## The formation energy of crystals that contain fluorine: locating a crystal with a wanted value

Here it is shown how one of 10 crystals that contain fluorine can be found with a formation energy within 0.09 eV/atom of −2.46 eV/atom. Each calculation is made with PBE+D3(BJ) in GPAW and covers a single candidate.

The mean atomic mass of each candidate is already known and is listed in the following table.

| candidate | structure | mean atomic mass (u) |
|---|---|---|
| MnPbF6 | P4/mmm | 47.0 |
| SiPbN2F2 | Cmmm | 50.2 |
| BiAsN2F2 | C2/c | 58.3 |
| GaInBiF | P6_3mc | 103.1 |
| WMoP2F2 | P-6m2 | 63.3 |
| CdHgBiF | P-6m2 | 135.2 |
| TiSnF8 | Cmmm | 31.9 |
| VSbAs2F2 | P-6m2 | 60.1 |
| TaSbF8 | Cmmm | 45.5 |
| SrCa2SnF8 | P4mm | 36.5 |

The choice of candidates can be guided by earlier results for crystals that contain fluorine. In those, the formation energy was mostly higher when the mean atomic mass was higher. The calculation is first made for SrCa2SnF8, giving −3.32 eV/atom. The result lies below the target. For this reason VSbAs2F2 is taken next, as its mean atomic mass is higher (60.1 u). A value of −0.73 eV/atom is obtained. A linear estimate from the last two results gives a mean atomic mass of about 44.3 u for the target. Among those left, TaSbF8 is nearest with 45.5 u. It gives −2.66 eV/atom. A straight line through the last two results puts the target at a mean atomic mass of about 47.0 u. Of the remaining candidates, MnPbF6 comes nearest, with 47.0 u, and gives −2.13 eV/atom. Here a search is seen to end without a result. The guiding rule and the values obtained so far suggest that the wanted mean atomic mass lies between 45.5 u and 47.0 u. However, no remaining candidate has a mean atomic mass in this window, so no further run is made. The closest value, −2.66 eV/atom, belongs to TaSbF8.